This page tracks a search for the pressure that brings the minimum direct gap of K3Sb (P6_3/mmc) to 0.66 eV within 0.02 eV, with each run done in SIESTA 5.4.2 at the vdW-DF-cx level. The settings open to us are 0, 1.5, 3 and 4.5 GPa, and no runs are possible in between.

The search begins at 4.5 GPa, where the value is 0.89 eV.

The first run used the setting at the very end of the range, and its result came out too high. That leaves only the settings on one side of it, so the next run used 1.5 GPa, which gave 0.67 eV.

With that, the result sits within the tolerance of the target, and the search closes after two runs.